Finding the pressure that gives Al6CuIr (P-6m2) a target volume per atom

The task is to find the pressure at which Al6CuIr (P-6m2) has a volume per atom of 15.101 Å³, within 0.060 Å³. Calculations with r2SCAN in VASP 6.6.1 provide the answer. Only the settings 0, 2.5, 5 and 7.5 GPa are available for runs.

A first calculation at 0 GPa gives 15.208 Å³.

The current value is too high. From physics we know that pressure lowers the volume per atom, so 2.5 GPa is the sensible next choice. It yields 14.929 Å³.

None of the available settings works. The results for 0 GPa and 2.5 GPa enclose the target of 15.101 Å³, and both lie outside the tolerance. Of the two, 0 GPa comes closest with 15.208 Å³. A linear estimate places the target at about 1.0 GPa.